At which biaxial strain in the (10-10) plane does the density of Si5Ge2SnC4 (P3m1) come to 4.16 g/cm³, within 0.01 g/cm³? This is answered with calculations in CP2K 2026.2, using PBE. The available settings are limited to -1.5, 0, +1.5 and +3 %.

The first run is at 0 %. It gives 4.26 g/cm³. At this point the value is too high. The relevant fact is that stretching a crystal usually lowers its density. This points to +3 % as the next setting. The run gives 4.09 g/cm³.

A straight line through the two latest runs suggests about +1.8 %. The run is made at +1.5 %, the closest available setting. It gives 4.17 g/cm³. This is within the tolerance of the target. The search stops here.